# Finding a target density among crystals of space group R-3m

This section describes a search among 12 crystals of space group R-3m for a density of 7.52 g/cm³, allowing 0.10 g/cm³. Candidates are calculated one at a time with rev-vdW-DF2 in CP2K 2026.2. The mean atomic mass of each candidate is already known and is listed in the table below.

```
candidate	mean atomic mass (u)
Bi8Se9	140.2
Sn2PN	70.6
PbBi2Se4	134.4
InCo3SnS2	67.8
K4HgP2	59.8
Pb5Te2Se3	152.8
Bi2TeS2	121.9
CdCN2	38.1
TlSbSe2	121.0
LaCuO2	58.6
Hf3N2	112.7
RbTe2Se6	90.5
```

We know from earlier results that, within crystals of space group R-3m, a higher mean atomic mass usually comes with a higher density, and we let this guide the choice. Starting with RbTe2Se6, we obtain a density of 4.22 g/cm³. The result lies below the target, and we therefore turn to a crystal with a higher mean atomic mass: Bi8Se9, whose mean atomic mass is 140.2 u. It gives 7.62 g/cm³. With this value inside the tolerance, the search is complete after two runs, and this crystal is the one sought.